Searching crystals that contain tantalum for a chosen density

Among 14 crystals that contain tantalum, we search for one with a density of 12.2 g/cm³, within 0.2 g/cm³, calculating each candidate in turn with r2SCAN in VASP 6.6.1. For each candidate, the table lists the mean atomic mass, which is known beforehand.

```
candidate   structure  mean atomic mass (u)
Ti2TaRuO8        Pmmm                 42.15
LuScTa2O8          C2                 59.15
TaNbCo5Ru        Pmm2                 83.70
TaVRu2O8         Cmm2                 46.84
TaPb2BiO6       Fm-3m                 90.03
Ta4VC5           C2/m                 83.48
Ta3Ga           Pm-3n                153.14
TaNb2N3         P-6m2                 68.13
TaNbN2         P4/mmm                 75.47
TaNb2P3            Cm                 76.61
Ta3Cr5         P4/mmm                100.35
ZrTa3Nb2N3         Cm                 95.77
TiTaNbC3         P3m1                 59.63
Ta2NbC3         P-62m                 81.81
```

Earlier data on crystals that contain tantalum suggest that the mean atomic mass and the density rise together: a higher mean atomic mass mostly comes with a higher density. The choice of candidates follows this.

1. We begin with TiTaNbC3, which gives 9.1 g/cm³.
2. The result falls short. The next candidate, ZrTa3Nb2N3, has a higher mean atomic mass of 95.77 u and yields 11.6 g/cm³.
3. On a straight line, the target sits at a mean atomic mass around 104.44 u. We pick Ta3Cr5, whose mean atomic mass of 100.35 u comes closest, and obtain 12.1 g/cm³.

This crystal fits the target, and the search finishes after three runs.